# Matching a target minimum direct gap in YHSe (P-6m2) by varying the strain along [11-20] under uniaxial stress

The strain along [11-20] under uniaxial stress is sought at which the minimum direct gap of YHSe (P-6m2) reaches 2.24 eV, within 0.01 eV. This is answered by calculations with r2SCAN in VASP. Only the settings 0, +0.8, +1.6 and +2.4 % are available for runs.

At 0 %, a first value of 2.35 eV is obtained.

Too high a value was returned by the first run. That run had been made at an extreme setting. For this reason the remaining candidates all lie on one side, and +0.8 % is taken next. The result is 2.29 eV.

The target is placed at about +1.47 % by a straight line through the last two runs. The run at +1.6 %, the nearest setting, gives 2.24 eV.

This is within the tolerance, and the search ends.

For reference, the runs are tabulated below in the sequence in which they were performed.

| strain (%) | minimum direct gap (eV) |
|---|---|
| 0 | 2.35 |
| 0.8 | 2.29 |
| 1.6 | 2.24 |